For TiVO4 (I-4m2) we search for the shear strain between [110] and [001] that gives a density of states near the Fermi level of 0.35 states/eV per atom within 0.07 states/eV per atom. Each run is an r2SCAN calculation in VASP. Keep in mind that the geometries were taken from a PBE relaxation done beforehand. The setup allows runs at 0, +2.25, +4.5 and +6.75 % and at nothing in between.

We start at 0 % and get 0.55 states/eV per atom.
The first run sat at one end of the available range and came out too high, so only settings on one side remain. The next run uses +4.5 % and gives 0.50 states/eV per atom.
Going further in the same direction, we run at +6.75 % and obtain 0.17 states/eV per atom.
The search ends without a match. The target of 0.35 states/eV per atom lies between the results for +4.5 % and +6.75 %, which are neighbouring settings, but neither result is within the tolerance. The closer one is +4.5 %, with 0.50 states/eV per atom. A straight line between the two results reaches the target at about +5.5 %.